**Tuning the density of SiGe3 (R3m) by biaxial strain in the (0001) plane**

I want to know at what biaxial strain in the (0001) plane the density of SiGe3 (R3m) comes to 4.94 g/cm³, within 0.01 g/cm³, and I determine this from LDA calculations run in CP2K. Only the following settings can be run: -2.25, -1.5, -0.75 and 0 %.

Starting point: 0 %, with a result of 4.82 g/cm³. It is known that stretching a crystal usually lowers its density. The value I have is too low, so I stepped to -0.75 % on the appropriate side and obtained 4.88 g/cm³. The straight line through the last two results meets the target at about -1.50 %. At -1.5 %, the closest setting, the result is 4.94 g/cm³. The result is within tolerance of the target, so no further runs are needed. Total: three runs.